This search looks for the biaxial strain in the (0001) plane that gives Ga2O3 (R-3c) a volume per atom of 9.92 Å³, with a tolerance of 0.03 Å³. All runs use r2SCAN in the unnamed plane-wave code. The available settings are limited to -2.4, -1.2, 0, +1.2 and +2.4 %.

A first calculation at −2.4 % yields 9.35 Å³.

It is known that stretching a crystal usually gives it more volume. The value so far being too low, 0 % was chosen next and gave 9.64 Å³.

A linear estimate points to roughly +2.3 %, so the next run is at the nearest setting, +2.4 %. It gives 9.94 Å³.

This meets the target of 9.92 Å³ within the tolerance, and the search stops after three runs.